At which biaxial strain in the (0001) plane does the volume per atom of In2Ni3Pd (P-6m2) reach 15.530 Å³, within 0.020 Å³? Calculations with PBEsol in VASP 6.6.1 answer this. Calculations can be done at -1.5, -1, -0.5 and 0 % and at no other setting.

The first run, at 0 %, gives 15.831 Å³. It is known that stretching a crystal usually gives it more volume. With the current value too high, the search continues at −0.5 %, which yields 15.727 Å³. By a linear estimate from the last two runs, the target lies at about −1.45 %. The next run is at −1.5 %, the nearest available setting, and gives 15.517 Å³. This agrees with 15.530 Å³ to within the tolerance, and the search is complete.